# Band gap of films that contain cadmium: search for a target value

Which of 15 films that contain cadmium has a band gap of 0.42 eV within 0.08 eV? Candidates are calculated one after the other with PBE in VASP.

Values of mean nearest-neighbour distance for each candidate, from earlier calculations, are listed below.

| candidate | crystal structure | film | mean nearest-neighbour distance (Å) |
|---|---|---|---|
| Zn3Cd2TeS4(11-20) | R3m | 6.1 Å | 2.39 |
| InCd3(10-10) | R-3m | 3.9 Å | 3.06 |
| Zn2Cd3TeSe4(010) | Cm | 8.6 Å | 2.54 |
| LiInCdNi(110) | F-43m | 9.0 Å | 2.71 |
| ZnCd2SeS2(010) | Imm2 | 4.1 Å | 2.41 |
| Mg3Cd(0001) | P6_3/mmc | 7.7 Å | 3.14 |
| HfCdAu2Sn2(11-20) | R3m | 9.2 Å | 2.80 |
| MgCd4Se5(11-20) | R3m | 8.7 Å | 2.61 |
| MgCdTe2(11-20) | R3m | 4.6 Å | 2.76 |
| CdSe2(001) | Pa-3 | 10.1 Å | 2.53 |
| ZnCdO2(010) | Pmc2_1 | 6.1 Å | 2.00 |
| CdSn2Te3(10-10) | P-3m1 | 15.5 Å | 3.00 |
| Zn2CdS3(100) | Cmc2_1 | 17.8 Å | 2.36 |
| ZnCdTeSe(11-20) | P3m1 | 6.5 Å | 2.54 |
| MnCdTe2(11-20) | R3m | 9.2 Å | 2.73 |

In earlier results for films that contain cadmium, mean nearest-neighbour distance and band gap mostly change in opposite directions. Candidates are chosen accordingly.

For InCd3(10-10), the first candidate, the calculated band gap is 0.00 eV.

Too low. Moving to a smaller mean nearest-neighbour distance, the next run is CdSn2Te3(10-10) (mean nearest-neighbour distance 3.00 Å), with a result of 0.39 eV.

The result matches the target, which identifies this crystal as the one sought and ends the search.